Goal: a formation energy of -1.0650 eV/atom, within 0.1000 eV/atom, among 15 crystals that contain vanadium. Candidates are run singly with r2SCAN in the unnamed plane-wave code. Earlier calculations provide the following mean nearest-neighbour distances for the candidates.

| candidate | structure | mean nearest-neighbour distance (Å) |
|---|---|---|
| Ta3VCN3 | P3m1 | 2.1784 |
| TiTa2VC2 | P3m1 | 2.1276 |
| VRu2WO8 | Cmmm | 1.9245 |
| ZrVSiN | R3m | 2.2283 |
| Zr2VWO8 | Cmmm | 1.9773 |
| VP2O7 | P2_1 | 1.5590 |
| VAg4 | C2/m | 2.8426 |
| NbVO4 | I4_1md | 1.9589 |
| Sr3V2O8 | R-3m | 1.8830 |
| Hf2V2WMo | C2/m | 2.7516 |
| V7Cu | I4/mmm | 2.5329 |
| V4C3O | Cmmm | 2.0275 |
| HfVSiC | P4/mmm | 2.3111 |
| VSi | Amm2 | 2.5103 |
| V2C | Fd-3m | 2.0057 |

For crystals that contain vanadium, earlier results link a larger mean nearest-neighbour distance to a higher formation energy in most cases. This trend guides which candidate comes next.

1. HfVSiC is calculated first and gives 0.1255 eV/atom.
2. The result is above target. Next is NbVO4, with a smaller mean nearest-neighbour distance of 1.9589 Å, giving -2.8188 eV/atom.
3. From a straight line through the last two points, the target lies at a mean nearest-neighbour distance of roughly 2.1687 Å. Ta3VCN3, with 2.1784 Å, comes closest and gives -1.0578 eV/atom.

The result lies within the tolerance, so the search stops at this crystal.